One candidate at a time, the elastic constant C11 is calculated with PBEsol in the unnamed code until one of 13 crystals of space group P-3m1 that contain oxygen gives 229 GPa within 8 GPa.

Candidates and their formation energy from prior calculations:

```json
[
  {"candidate": "AlInCu2O4", "formation energy (eV/atom)": -1.54},
  {"candidate": "SrCaO2", "formation energy (eV/atom)": -2.80},
  {"candidate": "Ba3Zr2HfO9", "formation energy (eV/atom)": -3.40},
  {"candidate": "Sr2MnSnO6", "formation energy (eV/atom)": -2.18},
  {"candidate": "K3NaSe2O8", "formation energy (eV/atom)": -1.45},
  {"candidate": "Sr2MnSiO6", "formation energy (eV/atom)": -2.60},
  {"candidate": "Ba2SrTi3O9", "formation energy (eV/atom)": -3.23},
  {"candidate": "LaYAl2O6", "formation energy (eV/atom)": -3.20},
  {"candidate": "SrPbO2", "formation energy (eV/atom)": -1.82},
  {"candidate": "Ba3HfSn2O9", "formation energy (eV/atom)": -2.70},
  {"candidate": "Ca2MgO3", "formation energy (eV/atom)": -2.89},
  {"candidate": "ScInW2O8", "formation energy (eV/atom)": -2.31},
  {"candidate": "YGa2InO6", "formation energy (eV/atom)": -2.28}
]
```

The choice of candidate relies on earlier results for crystals of space group P-3m1 that contain oxygen, in which a higher formation energy mostly came with a lower elastic constant C11.

1. First run on Sr2MnSnO6: 130 GPa.
2. Since the value is below the target, Ca2MgO3 follows, with its lower formation energy of -2.89 eV/atom. It gives 225 GPa.

This crystal meets the target within tolerance, found after two runs. End of search.